The minimum direct gap of Sr2HfTiO6 (P4/mmm) as a function of biaxial strain in the (001) plane

The aim here is to find the biaxial strain in the (001) plane that gives Sr2HfTiO6 (P4/mmm) a minimum direct gap of 2.415 eV, within 0.006 eV. I ran the calculations with PBE in VASP. Runs can be done at -1.5, 0, +1.5 and +3 % and at no other setting.

I started at 0 %, which gave 2.457 eV. The value is too high, and one run alone does not show the direction. A second run at +3 % gave 2.348 eV.

A straight line through the last two runs reaches the target at about +1.2 %. The nearest setting available is +1.5 %, and it gave 2.413 eV. Since this lies within the tolerance, no further runs were needed. The search took three runs in total.